**Finding the share of P replaced by N that gives GaP (R-3m) a wanted lattice parameter c**

Here we search for the share of P replaced by N that gives GaP (R-3m) a lattice parameter c of 5.819 Å, within 0.040 Å, using PET-OMAD-S in UPET 0.3.1. Keep in mind that runs can be done at 0, 25, 50, 75 and 100 % and nowhere in between.

Start with 0 %: the result is 6.713 Å. The first result, taken at an end of the range, was too high. That leaves settings on one side only, so we go on with 50 %, which yields 6.195 Å. A straight line through the last two runs reaches the target at about 86 %. The nearest available setting is 75 %, which gives 6.049 Å. Closer, but not there yet, so the next run goes on to 100 %: 5.822 Å. This meets the target within the tolerance, and the search ends.